# Which biaxial strain in the (11-20) plane gives the target volume per atom for V2MnCoAs2 (R3m)

To find out which biaxial strain in the (11-20) plane brought the volume per atom of V2MnCoAs2 (R3m) to 13.58 Å³ (within 0.04 Å³), I did a series of calculations in UPET 0.3.1 with PET-OMat-S. Only the settings -4.5, -3, -1.5 and 0 % were available for runs, so I could not check anything in between.

The starting point was 0 %, and the run there gave 14.11 Å³.
The result so far was too high, and stretching a crystal usually gives it more volume. That pointed to -3 % as the next setting, which gave 13.60 Å³.
That matched the target of 13.58 Å³ within the tolerance, so I stopped.